For Ni2PdPtGe4 (Pm), find the biaxial strain in the (001) plane that gives a mean nearest-neighbour distance of 2.4225 Å, to within 0.0007 Å. You compute each setting with SevenNet-l3i5 in SevenNet. You can run the calculation only at -1, 0, +1 and +2 %.

A first calculation at +2 % gives 2.4368 Å. The current value is too high. From physics we know that stretching a crystal usually moves its atoms apart, so 0 % is the sensible next choice. It yields 2.4274 Å. A straight line through the two latest points meets the target at roughly -1.0 %. At -1 %, the nearest setting, the result is 2.4224 Å. This lies within the tolerance, so the search stops.